The aim here is to find the strain along [001] under uniaxial stress at which CaCoNiP2 (I-4m2) has a maximum atomic spin moment of 0.509 μB, within 0.005 μB. The maximum atomic spin moment was calculated with PBEsol in GPAW. Runs could be performed only at 0, +1.2, +2.4 and +3.6 %.

At +3.6 %, the first calculation yields 0.605 μB.

Because the first run was made at an extreme setting and its value came out too high, the search can move in one direction only. With +1.2 %, the result is 0.545 μB.

A straight line through the last two runs reaches the target at about -0.2 %. The nearest available setting is 0 %, which gives 0.511 μB.

The result falls within the tolerance, which completes the search after three runs.